Among 10 crystals that contain zirconium, one is sought whose Young's modulus equals 322.31 GPa within 8.00 GPa. Each candidate is calculated in turn with SevenNet-l3i5 in SevenNet.

The following table summarizes the volume per atom of the candidates, as obtained in earlier calculations.

| candidate | volume per atom (Å³) |
|---|---|
| CaZrCu2Sn2 (R3m) | 21.625 |
| ZrTi2Pb3O9 (P-3m1) | 13.501 |
| ZrHf3V2Re6 (P3m1) | 17.231 |
| ZrTa3Si8 (Amm2) | 15.478 |
| Ba2SrZr3O9 (Amm2) | 15.223 |
| Ba4Zr3HfO12 (Im-3m) | 15.271 |
| Zr2GaNi8Ag (R3m) | 13.213 |
| ZrSi2Ge2C (Imm2) | 18.824 |
| ZrHfSe4 (P2_1/m) | 23.381 |
| ZrHf2TiN4 (P4mm) | 11.419 |

For crystals that contain zirconium, earlier results show a general trend: where the volume per atom is larger, the Young's modulus is mostly lower. This trend guides the choice. The calculation for ZrSi2Ge2C, the first candidate, gives 26.05 GPa. The value falls short of the target. The next choice is Zr2GaNi8Ag, which has a smaller volume per atom of 13.213 Å³, and the calculation gives 142.50 GPa. Since the result is below the target, a crystal with a smaller volume per atom is chosen next. This is ZrHf2TiN4, whose volume per atom is 11.419 Å³, and its result is 319.18 GPa. That result is within the tolerance, so this is the crystal that was sought.